Locating the share of Si replaced by Ge at which Si5SnC6 (Cm) attains a given lattice parameter a

The share of Si replaced by Ge at which the lattice parameter a of Si5SnC6 (Cm) attains 16.58 Å, within 0.03 Å, was located by means of PBEsol calculations in GPAW 26.7.0. Runs are available at 0, 20, 60, 80 and 100 % and at no other settings.

The first calculation, at 100 %, gave 17.12 Å. An extreme setting was used for the first run, and its value exceeded the target. The remaining candidates therefore all lay to one side of it. Moving to 60 % gave 16.86 Å. From a linear estimate through the last two runs, the target should be reached at roughly 17 %. At 20 %, the closest accessible setting, the value was 16.60 Å. With this value inside the tolerance, the search was concluded.